The question addressed is which of 13 crystals that contain potassium has a band gap of 1.00 eV, within 0.20 eV. The band gap is calculated one candidate at a time with PBEsol in CP2K. The structures used here had been relaxed beforehand with PBE.

For all candidates, the mean atomic mass is known in advance. The values are given in the following table.

```
candidate              mean atomic mass (u)
KAlMo2O8 (P-3m1)                         32
KSn3P3 (Pnma)                            70
K2NaAlP2 (Ibam)                          32
KLaZr2O6 (I-42m)                         46
K4Na2Al2AsP3 (Cm)                        35
KNbO3 (R-3)                              36
KCO2 (Pbam)                              21
K2TaNbO6 (Pmm2)                          45
K2TaNbS6 (Pmm2)                          54
KScHf2O6 (P4/mmm)                        54
K4TaBiSb2O12 (I4/mmm)                    49
KNaNb2O6 (R3)                            34
KLiTaNbO6 (R3)                           42
```

Among crystals that contain potassium, a higher mean atomic mass has mostly been found together with a smaller band gap in earlier results. The choice of the next candidate is guided by this. A first calculation was made for KNbO3, giving 3.95 eV. The last result lies above the target, which points to a crystal with a higher mean atomic mass. KSn3P3, at 70 u, produces 1.03 eV. The result matches the target, 1.00 eV, and this crystal is accepted. The search is completed after two runs.